A target band gap among crystals of space group Cmc2_1

Here we search among 11 crystals of space group Cmc2_1 for one with a band gap of 1.24 eV, within 0.20 eV. Each candidate is calculated in turn with HSE06 in VASP. The calculations start from structures that had already been relaxed with r2SCAN. The table below lists the known mean atomic mass of each candidate.

| candidate | mean atomic mass (u) |
|---|---|
| In3As2P | 87.5 |
| Li2SnO3 | 30.1 |
| LaTaO4 | 64.0 |
| B3SbP2 | 36.0 |
| BaSrHgP2 | 97.5 |
| CdHg2SeS2 | 109.4 |
| Zn2CdSeS2 | 64.4 |
| Mg2AsN3 | 27.6 |
| Al2GaN3 | 27.6 |
| Cd3Se2S | 87.9 |
| BaSrCuP2 | 70.1 |

To choose the next candidate, we rely on a trend seen in earlier results for crystals of space group Cmc2_1: a higher mean atomic mass mostly comes with a smaller band gap.

Starting with BaSrCuP2, we get 0.00 eV.

Too low, so we move to a lower mean atomic mass and try B3SbP2 (36.0 u). Its result is 1.16 eV.

Its value matches the target of 1.24 eV within the tolerance, so this is the crystal the search was meant to find.